### The volume per atom of TiN (rock salt) as a function of pressure

At which pressure does the volume per atom of TiN (rock salt) reach 9.28 Å³, within 0.02 Å³? Calculations with PET-OMAD-S in UPET are used to answer this. Calculations are available at 0, 3, 6 and 12 GPa and at no other settings.

We begin at 12 GPa, where the calculation yields 8.90 Å³. So far the result is too low. It is known that pressure lowers the volume per atom, and this points the search toward 3 GPa. The value there is 9.18 Å³. According to a straight line through the two most recent results, the target lies at about −0.2 GPa. Since the nearest setting available is 0 GPa, the next run is made there and gives 9.28 Å³. The target of 9.28 Å³ is thereby met within the tolerance, after three runs in all.